Tuning the strain normal to the plane of AlInSbAs (Pmm2) by biaxial strain in the (001) plane

The aim is to find the biaxial strain in the (001) plane at which the strain normal to the plane of AlInSbAs (Pmm2) reaches 0.5 %, within 0.1 %. This is determined by calculations with PBEsol in CP2K. Runs are restricted to the settings -1, -0.5, +0.5 and +1 %.

At +0.5 %, the first run yields -0.5 %. At this stage the result was too low. It is known that a crystal that is stretched in a plane usually gets thinner across it. Accordingly, the search moved to -1 %, where the calculated value was 1.1 %. Drawing a straight line through the two latest results gives about -0.44 % for the target. The run is made at -0.5 %, the nearest available setting, and yields 0.5 %. This result lies within the tolerance, and the search ended.